For AlB7P8 (P-6m2), I determine with PBE+D3(BJ) calculations in VASP the pressure at which the change in volume per atom comes to −8.522 % within 0.500 %. I could only run calculations at 1.5, 3, 4.5 and 6 GPa, so the answer is restricted to these settings.

I begin at 6 GPa, where I find −12.149 %. My first result, obtained at one limit of the settings, was below the target. With only one direction left to explore, I ran 4.5 GPa next and obtained −9.959 %.

A linear estimate from the last two points gives about 3.5 GPa. I therefore run at 3 GPa, the nearest available setting, and get −7.399 %. The search ended without a match. Between the adjacent settings 3 GPa and 4.5 GPa, the result passes through −8.522 %, but neither run falls within the tolerance. Of the two, 3 GPa comes closest with −7.399 %. Interpolating linearly, I estimate that the target corresponds to about 3.7 GPa.